### Searching among crystals of space group R3 for a crystal with a given band gap

I want to find, among 14 crystals of space group R3, one with a band gap of 1.72 eV within 0.10 eV. Each candidate is calculated separately with LDA in SIESTA.

Here is the formation energy of each candidate as known from earlier calculations.

| candidate | formation energy (eV/atom) |
|---|---|
| ZrHfCd2O6 | −2.9759 |
| Zn6TeSe5 | −0.5083 |
| NaNb2AgO6 | −2.6309 |
| Co4Si3Ge | −0.6478 |
| Hf2ZnGeO6 | −2.9020 |
| VCr3Si4 | −0.3844 |
| GaIn6P7 | −0.2304 |
| ScAlGa2Se6 | −0.8717 |
| Ti2Al9NiPt3 | −0.5324 |
| Sc2GaInSe6 | −1.0760 |
| KLiTa2O6 | −3.1010 |
| YAl3O6 | −3.5565 |
| Li7TaS6 | −1.3568 |
| Co6NiPtSi8 | −0.6940 |

In earlier results for crystals of space group R3, the band gap is mostly smaller when the formation energy is higher. This tells me which candidate to try. I begin with Li7TaS6 and get a band gap of 1.12 eV. The value is too low, so the next candidate is NaNb2AgO6, with a lower formation energy of −2.6309 eV/atom. It yields 1.67 eV. That matches the target of 1.72 eV within the tolerance, so I stop here.